### Screening crystals that contain sulfur by minimum direct gap

Which of the 10 crystals that contain sulfur has a minimum direct gap of 2.98 eV, within 0.07 eV, is found by calculating candidates in turn with HSE06 in the unnamed code. Before these calculations, the structures were relaxed with r2SCAN.

For each candidate, the mean atomic mass is already available:

```
candidate,structure,mean atomic mass (u)
Pb3Se2S,C2/m,135.27
Cu2ZnSnS4,I-42m,54.93
BeHg2S3,Imm2,84.40
Ga2S3,Cc,47.13
Cd3TeSeS,Imm2,95.98
Al2CuAuS4,I-4,55.34
ZnCu2GeS4,I-4,49.17
Cd6SeS5,P3m1,76.14
Be2GaCuS4,I-42m,34.94
In3BiS6,P2_1/m,74.58
```

The choice is guided by earlier results for crystals that contain sulfur: in these, a higher mean atomic mass mostly comes with a smaller minimum direct gap.

1. The search begins with Pb3Se2S, which gives 0.83 eV.
2. To raise the result, Al2CuAuS4 is taken next, with a lower mean atomic mass of 55.34 u. It gives 2.53 eV.
3. Too low. Next is a crystal with a lower mean atomic mass, namely Be2GaCuS4 (34.94 u), which gives 3.57 eV.
4. The linear estimate from the last two results is a mean atomic mass of about 46.51 u. The closest remaining candidate is Ga2S3, at 47.13 u, which gives 2.95 eV.

The result is within the tolerance, so this is the crystal that was looked for.